**Density of Sr2AlPd2 (Fdd2) as a function of biaxial strain in the (001) plane**

The biaxial strain in the (001) plane at which the density of Sr2AlPd2 (Fdd2) equals 5.426 g/cm³, to within 0.009 g/cm³, is found by calculations in UPET with PET-OMat-S. The set of settings for which results can be obtained is limited to -1, 0, +1 and +2 %.

The search begins at 0 %, where the value is 5.481 g/cm³. The last result is too high, and stretching a crystal usually lowers its density. Accordingly, +1 % is tried next. It yields 5.423 g/cm³. The result lies within the tolerance, and the search stops here, after two runs.